Finding the right density of states near the Fermi level among crystals that contain tantalum

Using VASP with v2-sregTM, we calculate the density of states near the Fermi level of 9 crystals that contain tantalum one at a time until one comes within 0.02 states/eV per atom of 0.34 states/eV per atom. The crystal structures had been relaxed beforehand with r2SCAN. For guidance, the table below gives the known mean atomic mass of every candidate.

| candidate | mean atomic mass (u) |
|---|---|
| SrTaO3 (cubic perovskite) | 63 |
| Ta6InSn (Pm-3) | 165 |
| Sr2TaFeO6 (P4/mmm) | 51 |
| Ba2TiTaO6 (Fm-3m) | 60 |
| TaPd8 (I4/mmm) | 115 |
| Ta2Cu3 (I4/mmm) | 111 |
| TaRu3Si2 (P4/mmm) | 90 |
| BaTa2PbO6 (P4/mmm) | 80 |
| Ta2N (P-31m) | 125 |

For crystals that contain tantalum, a higher mean atomic mass has mostly gone along with a higher density of states near the Fermi level in earlier results. That trend guides which candidate to try.

The search opens with SrTaO3, and its density of states near the Fermi level is 0.23 states/eV per atom. Since the result is below the target, the next candidate should have a higher mean atomic mass. We pick BaTa2PbO6 (80 u), which gives 0.34 states/eV per atom. It therefore matches the target of 0.34 states/eV per atom, and the search is complete.